ZrPtGe (half-Heusler): choosing the pressure to obtain a given lattice parameter a

For ZrPtGe (half-Heusler), the aim is a lattice parameter a of 5.9927 Å, within 0.0060 Å, and the quantity to be varied is the pressure. The calculations were carried out at the SCAN level in GPAW 26.7.0. Calculations are, however, available only at 0, 3, 6 and 12 GPa, so the answer must be drawn from these settings alone.

The calculation at 0 GPa returns 6.1163 Å. Because pressure usually shortens the lattice parameters, a value that is too high indicates which side of the range to explore. The next run, at 6 GPa, yields 6.0477 Å. Drawing a straight line through the two most recent results, one expects the target at roughly 10.8 GPa. At 12 GPa, the nearest available setting, the value is 5.9886 Å. This falls within the tolerance, and the search concludes after three runs.